This search aims to find the biaxial strain in the (0001) plane at which CrAgSe2 (R3m) attains a volume per atom of 21.32 Å³, to within 0.01 Å³, using CHGNet 0.3.0 calculations in the chgnet package. Only the settings -0.5, 0, +0.5 and +1 % were available for the calculations, and any answer must be drawn from them.

The search opens with a run at 0 %, which gives 21.42 Å³. The value so far was too high. Because stretching a crystal usually gives it more volume, the next run used −0.5 %, which gave 21.32 Å³. This meets the target of 21.32 Å³ within the tolerance, and the search stops.